Locating a specified maximum zone-centre phonon frequency without LO shift among crystals of two elements

Which of 12 crystals of two elements has a maximum zone-centre phonon frequency without LO shift of 143.20 cm⁻¹ within 20.00 cm⁻¹? Candidates are calculated one at a time with PBE in VASP 6.6.1. Candidate volumes per atom from earlier calculations are tabulated below.

| candidate | volume per atom (Å³) |
|---|---|
| HgTe (P6_422) | 32.9 |
| Si3P4 (P6_3) | 21.7 |
| ZnO (rock salt) | 10.2 |
| Na2O (Pn-3m) | 21.5 |
| Gd2O3 (P-3m1) | 14.5 |
| FeN (zinc blende) | 9.5 |
| TaW (Cmme) | 17.1 |
| ZnSe (zinc blende) | 23.6 |
| GeO2 (Pa-3) | 9.0 |
| NaTl2 (P6/mmm) | 30.3 |
| CuRu (P4/mmm) | 13.1 |
| CaSe (rock salt) | 26.5 |

For crystals of two elements, earlier results show that those with a larger volume per atom mostly have a lower maximum zone-centre phonon frequency without LO shift. The next candidate is chosen on this basis.

Candidate 1: TaW. Result: 193.31 cm⁻¹. The last value is too high. Moving to a larger volume per atom, the next candidate is Si3P4, with 21.7 Å³. It gives 526.34 cm⁻¹. Against the rule of thumb, Si3P4 moved the result away from the target. The volume per atom does not determine the outcome alone. The search goes on. To bring the value down, a crystal with a larger volume per atom is taken: HgTe, at 32.9 Å³. Its result is 134.19 cm⁻¹. This crystal meets the target of 143.20 cm⁻¹ within tolerance. The search ends after three runs.